# Progress report: biaxial strain in the (001) plane and the minimum direct gap of NaZnF3 (Pnma)

For NaZnF3 (Pnma), I want to know at which biaxial strain in the (001) plane the minimum direct gap equals 4.63 eV to within 0.01 eV. I run GPAW 26.7.0 with r2SCAN at a series of settings to find out. Runs are possible only at -3, -1.5, 0, +1.5 and +3 %, so the answer has to come from these settings.

My first calculation was at -3 %. The result is 4.65 eV. Since the first value, taken at one end of the available settings, was too high, the remaining candidates all lie on a single side. Next comes 0 %, and it gives 4.59 eV.

A straight line through the last two runs reaches the target at about -2.0 %. The nearest available setting is -1.5 %, which gives 4.63 eV. This meets the target within the tolerance, so I concluded the search after three runs.